We look for the pressure at which Zr3HfO8 (R-3m) has a band gap of 3.384 eV. A difference of 0.008 eV is allowed. The runs use LDA in SIESTA 5.4.2. The atomic positions and cells had been relaxed with PBEsol before these runs. The choice is limited to 0, 5, 10 and 20 GPa. A run at a setting in between is not possible.

The first run, at 0 GPa, gives 3.292 eV. The first setting lies at the end of the range. Its value is too low. So the search continues on the one side that is left, with 10 GPa. This gives 3.382 eV. The result lies within the tolerance of the target value. We stop.